The aim is to find the biaxial strain in the (001) plane at which the minimum direct gap of Cs2SnPbI6 (P4/m) reaches 1.216 eV, within 0.010 eV. This is determined by calculations with HSE06@PBE in GPAW. All calculations were performed on structures that had been relaxed beforehand with PBEsol. The set of admissible settings is restricted to -3, -2, -1 and 0 %.

A first calculation is carried out at 0 %. It gives 1.254 eV.

With the first run placed at the limit of the range and its value above the target, the choice of direction is fixed. The workflow proceeds to −2 %, for which the result is 1.093 eV.

The runs at −2 % and 0 % fall on opposite sides of the target. The next run, at −1 % between them, gives 1.179 eV.

For the neighbouring settings −1 % and 0 %, the calculated values enclose the target of 1.216 eV. Neither is within the tolerance, so the search closes without a result. The closest value, 1.179 eV, belongs to −1 %, and a linear estimate places the target near −0.5 %.